Which of 11 single layers has an effective hole mass of 0.212 mₑ, within 0.050 mₑ, is examined here with r2SCAN+rVV10 in VASP 6.6.1, the effective hole mass being calculated for one candidate at a time. The crystal structures had previously been relaxed with r2SCAN+D3(BJ). Earlier calculations provide the minimum direct gap for each candidate, as summarized below.

```
candidate	minimum direct gap (eV)
SbPO4	5.12
PtSn2S6	2.22
BiSb5Te7Se2	1.02
WSeS	1.83
Hf2Se3S	1.07
LuBiS2O	0.98
ZrHfSe4	0.87
MgZnI4	2.78
InS	2.38
Hf2Sn2Se5S3	1.64
W2SeS3	1.90
```

The choice of candidates was guided by earlier results for single layers, according to which those with a larger minimum direct gap mostly show a larger effective hole mass. For Hf2Sn2Se5S3, the first crystal calculated, the effective hole mass comes out as 0.341 mₑ. To lower the result, a crystal with a smaller minimum direct gap is selected: Hf2Se3S (1.07 eV). Its calculation yields 0.206 mₑ. The target of 0.212 mₑ is reached within the tolerance, and the search was completed after two runs with this crystal.